Among 11 crystals of space group F-43m, I looked for one with a band gap of 3.19 eV, within 0.20 eV, calculating the band gap with G0W0@PBE in VASP for one candidate at a time. The structures were not relaxed in these calculations but had been relaxed with PBE before.

For all candidates the mean atomic mass was already available, as follows:

```
candidate   mean atomic mass (u)
TiGeO4                      30.7
CsLiWO4                     55.4
TiSiO4                      23.3
KNaNbSbO6                   37.3
SrMgTaAlO6                  41.6
CsKSnCl6                    55.9
ZrSiO4                      30.6
RbClO4                      30.8
CsClO4                      38.7
SnSiO4                      35.1
BaSrHfTiO6                  54.7
```

Among crystals of space group F-43m, a higher mean atomic mass has mostly gone together with a smaller band gap in earlier results, and this guided the search.

The first candidate was KNaNbSbO6, for which the band gap came out as 3.81 eV.

That is too high, so I took a crystal with a higher mean atomic mass next: SrMgTaAlO6, with a mean atomic mass of 41.6 u. It gave 3.17 eV.

This is the crystal I was looking for, so the search ends here.